Target formation energy among crystals that contain oxygen

Which of 11 crystals that contain oxygen has a formation energy of -1.8924 eV/atom, within 0.0800 eV/atom? The formation energy is calculated with LDA in CP2K, one candidate at a time. Known mean atomic mass of the candidates:

<table>
<tr><th>candidate</th><th>mean atomic mass (u)</th></tr>
<tr><td>Zn2CdSnO4 (P3m1)</td><td>53.2</td></tr>
<tr><td>SnO2 (P3_221)</td><td>50.2</td></tr>
<tr><td>MgZn2CdO4 (Amm2)</td><td>41.4</td></tr>
<tr><td>CsKO (half-Heusler)</td><td>62.7</td></tr>
<tr><td>ScIn3O6 (R3)</td><td>48.5</td></tr>
<tr><td>Pb5S4O (I4/mmm)</td><td>118.0</td></tr>
<tr><td>Na2ZnSnO4 (P1)</td><td>36.8</td></tr>
<tr><td>In2Ge2O7 (C2/m)</td><td>44.3</td></tr>
<tr><td>Sc2SeO2 (I4/mmm)</td><td>40.2</td></tr>
<tr><td>YScAl2O6 (P-3m1)</td><td>28.4</td></tr>
<tr><td>CaAlAsO (P6_3mc)</td><td>39.5</td></tr>
</table>

In earlier results for crystals that contain oxygen, the formation energy is mostly higher where the mean atomic mass is higher. Candidates are chosen accordingly.

1. MgZn2CdO4 comes first and gives -1.7212 eV/atom.
2. Too high. Next is Na2ZnSnO4, whose mean atomic mass is lower at 36.8 u, giving -1.8229 eV/atom.

This crystal meets the target -1.8924 eV/atom within the tolerance and ends the search after two runs.